**Biaxial strain in the (0001) plane as a means of fixing the density of WS2 (P6_3/mmc)**

The question is at which biaxial strain in the (0001) plane the density of WS2 (P6_3/mmc) comes to 7.42 g/cm³ to within 0.03 g/cm³. It is answered by calculations with r2SCAN+rVV10 in the unnamed plane-wave code. The available settings are limited to -1.5, 0, +1.5 and +3 %, and each run uses one of these.

The first run is made at 0 % and gives 7.58 g/cm³. At this stage the result is too high, and stretching a crystal usually lowers its density. Setting +1.5 % is therefore run next. It gives 7.40 g/cm³. The result agrees with the target of 7.42 g/cm³ to within the tolerance, so the search is complete after two runs.